Which of 9 crystals of space group P4/mmm that contain oxygen has a minimum direct gap of 1.77 eV, within 0.05 eV? The minimum direct gap is calculated with PBE in CP2K 2026.2, one candidate at a time. The formation energy of every candidate is known from previous calculations. Here they are.

```
candidate   formation energy (eV/atom)
CaTiTeO2                         −1.91
SrHfSnPbO6                       −2.33
W3MoO12                          −2.08
SrTi2SnO6                        −2.66
Ca2TaInO6                        −2.52
ScNbSn2O6                        −2.13
SrTiSnPbO6                       −2.16
SrZrSnPbO6                       −2.25
La2YAlO6                         −3.04
```

The choice of candidates draws on a trend seen in crystals of space group P4/mmm that contain oxygen. There, a higher formation energy mostly goes with a smaller minimum direct gap. The search opens with Ca2TaInO6. Its minimum direct gap is 2.81 eV. The result is too high. The next pick is W3MoO12, with a higher formation energy of −2.08 eV/atom. It returns 0.16 eV. By a linear estimate, the target sits at a formation energy of about −2.35 eV/atom. The best match left is SrHfSnPbO6, whose formation energy is −2.33 eV/atom. The calculation gives 2.01 eV. A straight line through the last two results puts the target at a formation energy of about −2.30 eV/atom. Of the candidates left, SrZrSnPbO6 comes nearest, at −2.25 eV/atom. It gives 1.81 eV. This crystal is the one the search was looking for.